The aim is to determine the strain along [11-20] under uniaxial stress at which the density of AlNi2 (P-3m1) reaches 7.360 g/cm³ to within 0.007 g/cm³. The question is addressed through calculations with EAM in LAMMPS. Runs were possible at 0, +1.5, +3 and +4.5 % only, and the discussion below is confined to these settings.

As a starting point, the calculation at +4.5 % gives 7.218 g/cm³.
At +1.5 %, the calculation gives 7.325 g/cm³. This setting was selected because the preceding value was too low and because stretching a crystal usually lowers its density.
From the last two runs, a linear estimate gives about +0.5 %. Of the available settings, 0 % lies closest, and it yields 7.361 g/cm³.
With this result, the target of 7.360 g/cm³ is met within the tolerance, and the search concludes after three runs.